We want a crystal with an effective electron mass of 0.607 mₑ, give or take 0.040 mₑ, from a set of 13 crystals that contain lead. Each candidate gets its own PBE calculation in VASP.

From earlier calculations, we already know the band gap of every candidate. The table lists them.

| candidate | structure | band gap (eV) |
|---|---|---|
| Cs4PbCl6 | R-3c | 4.277 |
| Li2Ta2PbO7 | I4/mmm | 2.223 |
| SrPbO3 | Imma | 0.450 |
| WMoPb4O10 | Cm | 3.043 |
| Ca2PbBr6 | P-3m1 | 3.103 |
| Pb8Te3Se3S2 | Pm | 0.751 |
| CsPbCl3 | cubic perovskite | 2.177 |
| Cs2Pb2I3Br3 | Pmm2 | 1.674 |
| CdPb4Se5 | I-4m2 | 0.782 |
| ZnPbSeS | Pmm2 | 0.558 |
| ZrHf2Pb3O9 | Pm | 2.650 |
| HfAl2PbO6 | R32 | 2.413 |
| LuTaPb2O6 | R3 | 1.792 |

Among crystals that contain lead, a larger band gap has mostly gone with a larger effective electron mass in earlier results. That guides the choice here.

The first candidate is LuTaPb2O6. Its effective electron mass comes out at 1.033 mₑ. That is too high, so next is a crystal with a smaller band gap. This is ZnPbSeS, at 0.558 eV, and it gives 0.327 mₑ. The linear estimate is a band gap of about 1.047 eV. CdPb4Se5, whose band gap is 0.782 eV, comes nearest and gives 0.607 mₑ. This crystal meets the target, and we stop.